Goal: find, among 14 crystals that contain thallium, a crystal whose band gap is within 0.20 eV of 4.82 eV. The band gap of each candidate is calculated separately with PBEsol in Quantum ESPRESSO 7.5.

Values of formation energy from earlier calculations are available for all candidates and are shown in the following table.

| candidate | structure | formation energy (eV/atom) |
|---|---|---|
| VTl3Se4 | I-43m | −0.483 |
| Al2Tl | CdI2 type | 0.235 |
| GaTlSeO | Pmm2 | −0.837 |
| CsHfTlF6 | P3m1 | −3.208 |
| NaTlO2 | R-3m | −1.126 |
| Sc6TlSnB2 | Fm-3m | −0.525 |
| SrMg2Tl | P4/mmm | −0.098 |
| CsTlSnF6 | P3m1 | −2.501 |
| Tl4NiPtH4 | P4/mmm | 0.163 |
| InTl2Cl3 | Cmmm | −0.903 |
| HfTlIrRu | F-43m | −0.288 |
| Tl3Br2Cl | P-6m2 | −0.907 |
| Tl3BiCl6 | Fm-3m | −0.924 |
| Zr2GaTlO6 | Amm2 | −2.396 |

Within crystals that contain thallium, earlier results link a higher formation energy to a smaller band gap in most cases. Candidates are chosen with this in mind.

The first candidate is NaTlO2, with a band gap of 0.64 eV. The result falls short of the target. Moving to a lower formation energy, we take CsHfTlF6 (−3.208 eV/atom), which gives 5.87 eV. From a straight line through the last two points, the target lies at a formation energy of about −2.790 eV/atom, so CsTlSnF6, the nearest remaining candidate at −2.501 eV/atom, is next and gives 4.87 eV. The calculation for CsTlSnF6 gives 4.87 eV, which meets the target. In total, three runs were needed.